Among 12 crystals of space group I-42d, we look for one with a band gap of 1.7 eV within 0.1 eV, calculating candidates one at a time with PBEsol+D3(BJ) in GPAW 26.7.0. Prior to these calculations, the structures were relaxed with PBEsol. For all candidates, the mean atomic mass is known beforehand and listed below.

```
candidate,mean atomic mass (u)
LiInTe2,94.24
CdSiAs2,72.58
GaCuSe2,72.80
InCuSe2,84.08
SiS2,30.74
GeS2,45.58
GaCuTe2,97.12
SnS2,60.94
ZnSiP2,38.85
GeSe2,76.86
LiInSe2,69.93
GaCuS2,49.35
```

Among crystals of space group I-42d, a higher mean atomic mass has mostly gone with a smaller band gap in earlier results. The choice is guided by this.

1. First, GeS2 is calculated, giving 2.4 eV.
2. A higher mean atomic mass should lower the result, so SnS2 (60.94 u) is calculated next, giving 1.7 eV.

This crystal matches the target of 1.7 eV within tolerance and is the one sought, found after two runs.